## Determination of the biaxial strain in the (0001) plane that gave Si6GeSn (R3m) the wanted mean nearest-neighbour distance

For Si6GeSn (R3m), the biaxial strain in the (0001) plane was sought at which the mean nearest-neighbour distance equalled 2.447 Å to within 0.001 Å. All runs used GFN1-xTB in tblite. No runs could be made outside the settings 0, +1.2, +2.4 and +3.6 %.

At 0 %, the initial run yielded 2.442 Å. Because stretching a crystal usually moves its atoms apart, and because the value so far was too low, the search continued with +1.2 %. This run gave 2.446 Å. The result met the target of 2.447 Å within the tolerance, so no further runs were made.